The target is a lattice parameter c of 14.75 Å for TiWN2 (R-3m), with a tolerance of 0.01 Å. The setting to be varied is the pressure. All runs use PET-OMAD-S in UPET. The choice of setting is limited. A run can be made at 0, 1.5, 3 and 4.5 GPa only.

We begin at 3 GPa. The result is 14.70 Å.

So far the result is too low. It is known that pressure usually shortens the lattice parameters. The search therefore moves to 0 GPa. The value there is 14.75 Å.

The target of 14.75 Å is thus met. The search required two runs.